**Finding the strain along [110] under uniaxial stress that sets the uniaxial stress of Ca2ZnN2 (I4/mmm)**

At which strain along [110] under uniaxial stress does the uniaxial stress of Ca2ZnN2 (I4/mmm) reach -1.720 GPa, within 0.300 GPa? Calculations with PET-MAD-S 1.6 in UPET answer this. Only the values -2.4, -1.2, +1.2 and +2.4 % can be sampled in the calculations.

A first run at +1.2 % yields 1.512 GPa. The last value was too high. It is known that more stretching needs more tensile stress. This points to -2.4 % as the next setting. The run gave -3.745 GPa.

From a straight line through the last two points, the target lies at about -1.0 %. The run at -1.2 % gives -1.760 GPa. The value is within the tolerance. No further runs are needed. The search took three runs.